Searching crystals of space group C2/m for a target transverse speed of sound

The aim is to find, among 14 crystals of space group C2/m, one whose transverse speed of sound is 2.087 km/s to within 0.060 km/s. Each candidate is calculated in turn with PBEsol, using GPAW.

Below is the mean nearest-neighbour distance of each candidate, as found in earlier calculations.

```
candidate   mean nearest-neighbour distance (Å)
LiAsSe2                                   2.493
SiGe2                                     2.389
Na2LiY3S6                                 2.735
AlGaS3                                    2.289
Ca2BiSbO6                                 2.092
Pb6SeS5                                   2.943
Li2LuBiS4                                 2.678
Sr2HfSnO6                                 2.147
TaAsP                                     2.536
SiGePb                                    2.499
Sr2BiSbO6                                 2.130
SrCaMg4Sb4                                2.925
NaLiY2Se4                                 2.845
ScAlO3                                    1.835
```

Past results for crystals of space group C2/m point the way: a larger mean nearest-neighbour distance has mostly come with a lower transverse speed of sound, and the choice follows from that.

To start, we calculate SrCaMg4Sb4 and get 2.575 km/s. The value lies above the target, and Pb6SeS5, whose mean nearest-neighbour distance of 2.943 Å is larger, is tried next. The result is 2.029 km/s. That matches the target of 2.087 km/s, and the search ends after two runs.